Task: among 8 crystals of space group R-3c, find one with a band gap of 3.84 eV to within 0.20 eV. Candidates are calculated one after another with AM05 in SIESTA 5.4.2.

Earlier calculations give the mean nearest-neighbour distance for all candidates, collected in this table.

| candidate | mean nearest-neighbour distance (Å) |
|---|---|
| ScAlO3 | 1.915 |
| Ga2Se3 | 2.561 |
| TaAgO3 | 2.074 |
| LaNiO3 | 2.023 |
| AgSbO3 | 2.099 |
| YAlO3 | 1.962 |
| LaAlO3 | 2.023 |
| Ti2O3 | 2.001 |

Earlier results for crystals of space group R-3c show that those with a larger mean nearest-neighbour distance mostly have a smaller band gap, which helps pick the next candidate.

The first run is LaNiO3, giving 0.00 eV. Below target. Next is ScAlO3, with a smaller mean nearest-neighbour distance (1.915 Å). Result: 3.97 eV. That settles it: this is the crystal we were looking for.